Among 12 crystals that contain bismuth, the goal is a shear modulus of 84.6 GPa, within 3.0 GPa. Candidates are calculated individually with SevenNet-0 using SevenNet 0.13.0. The table below lists the volume per atom of each candidate, as known from earlier calculations.

| candidate | structure | volume per atom (Å³) |
|---|---|---|
| LuAl2BiO6 | R3 | 10.774 |
| CuBiTe2 | P-4m2 | 34.416 |
| CuBiTe2 | R-3m | 27.097 |
| AuBi2 | fluorite | 29.465 |
| Bi2O3 | P-3m1 | 15.687 |
| KSrHfBiO6 | P4_2/mmc | 14.754 |
| GaIn2BiS6 | R3 | 22.948 |
| NaBiSeS | Pmn2_1 | 25.321 |
| YBiO3 | P3m1 | 14.861 |
| TiAl2BiO6 | R3 | 10.690 |
| Al3BiO6 | C2 | 14.182 |
| Al3BiO6 | R3 | 10.169 |

Among crystals that contain bismuth, the earlier results show a trend: a larger volume per atom mostly comes with a lower shear modulus. This tells us where to look.

For the first calculation I took GaIn2BiS6. The result is 15.3 GPa. Too low, so the next choice is Al3BiO6 (R3), whose volume per atom is smaller at 10.169 Å³. The result is 83.9 GPa. This crystal matches the target within tolerance, which ends the search.